The task is to find a biaxial strain in the (001) plane for Zn3Cd3SeS5 (Cm). At that biaxial strain in the (001) plane, the mean nearest-neighbour distance should be 2.4079 Å, within 0.0007 Å. Calculations with Stillinger-Weber in LAMMPS 22 Jul 2025 answer this. The settings at which a calculation may be performed are restricted to -0.5, 0, +0.5 and +1 %.

At +1 %, the first run yields 2.4163 Å. So far the result was too high. It is known that stretching a crystal usually moves its atoms apart. That pointed to 0 % as the next setting. The run gave 2.4077 Å. The value is close enough to the target. No further runs are needed. Between the runs, the value 2.4079 Å is reached at roughly +0.023 %. This comes from interpolation.